### Step by step: screening crystals of space group R3m for their minimum direct gap

Here we search 10 crystals of space group R3m for one with a minimum direct gap of 0.417 eV, with a tolerance of 0.080 eV. Each step is an HSE06 calculation in the unnamed code for a single candidate. The structures used here were relaxed beforehand with r2SCAN, another method.

Before starting, it helps to list what we already know: the mean atomic mass of every candidate.

```
candidate   mean atomic mass (u)
Ga4In3P7                    60.0
Si7Sn3                      55.3
AlGa4As2P3                  54.9
Ga4In3As7                   82.0
Ga7As5P2                    66.0
KLiTa2O6                    50.4
Al4CdAs4S                   55.2
Ga4In3Sb7                  105.4
Ga2In5As7                   88.4
GaInCdO4                    51.6
```

Among crystals of space group R3m, earlier results show that the minimum direct gap is mostly smaller when the mean atomic mass is higher. This guides our choice of candidate.

To begin, we take Ga4In3P7, which gives 1.639 eV. The result is above the target. Following the rule of thumb, we move to a higher mean atomic mass and choose Ga4In3As7 (82.0 u), which gives 0.540 eV. A linear estimate from the last two results suggests a mean atomic mass of about 84.5 u. Among the crystals still left, Ga2In5As7 is nearest, at 88.4 u. Its result is 0.379 eV. This is within the tolerance of the target, so this crystal is the one we were looking for.